Among 12 films that contain chromium, which one has a maximum atomic spin moment close to 3.028 μB? We accept anything within 0.040 μB. Each run is a PBE calculation in the unnamed plane-wave code. The table below lists the mean nearest-neighbour distance for each candidate. These values come from earlier calculations.

```
candidate,crystal structure,film,mean nearest-neighbour distance (Å)
Li2CrO3(010),Cc,8.4 Å,1.8269
NaCr2S4(110),P2/m,6.0 Å,2.3357
CrCo2Si(110),Heusler,4.0 Å,2.3680
VCrPt4(100),C2/m,4.2 Å,2.6581
NbCrP(001),Pnma,3.7 Å,2.4031
CrCoSi2(001),P2_1,4.6 Å,2.3356
CrSb(10-10),NiAs type,7.0 Å,2.7127
Cr3Te4(001),C2/m,12.3 Å,2.6734
CrSb2(010),Pnnm,13.8 Å,2.7305
Cr2NiTe4(001),C2/m,11.9 Å,2.6173
MnCr2Te6(001),–,"8 Å, Cr at the surface",2.6280
Cr2Ni5Mo3Si5(110),–,"10 Å, Cr at the surface",2.3543
```

Earlier results for films that contain chromium show a trend. Those with a larger mean nearest-neighbour distance mostly have a larger maximum atomic spin moment. We use this to guide the choice. The search begins with CrCo2Si(110). Its maximum atomic spin moment is 2.337 μB. Too low. We move to Cr2NiTe4(001), whose mean nearest-neighbour distance is larger at 2.6173 Å. That gives 3.062 μB. This is close enough to 3.028 μB. So this crystal is the one we wanted.